Crystals with the half-Heusler structure that contain phosphorus: looking for a suitable shear modulus

The question was which of 8 crystals with the half-Heusler structure that contain phosphorus has a shear modulus of 98.66 GPa, to within 3.00 GPa. I calculated the shear modulus for one candidate at a time with PET-OMat-S in UPET.

Here are the mean nearest-neighbour distances of the candidates, as known from previous calculations:

```
candidate  mean nearest-neighbour distance (Å)
NaZnP                                    2.661
TmNiP                                    2.551
ZnCuP                                    2.457
NbFeP                                    2.414
TiCoP                                    2.358
ZrCoP                                    2.464
VFeP                                     2.308
MnPtP                                    2.535
```

For crystals with the half-Heusler structure that contain phosphorus, previous results suggest that where the mean nearest-neighbour distance is larger, the shear modulus is mostly lower. I let that guide the search.

For VFeP, the first candidate, the shear modulus came out as 121.40 GPa.

Too high, so I moved to a crystal with a larger mean nearest-neighbour distance, namely TiCoP (2.358 Å), which gave 100.52 GPa.

This crystal fits the target, so no further candidates needed checking.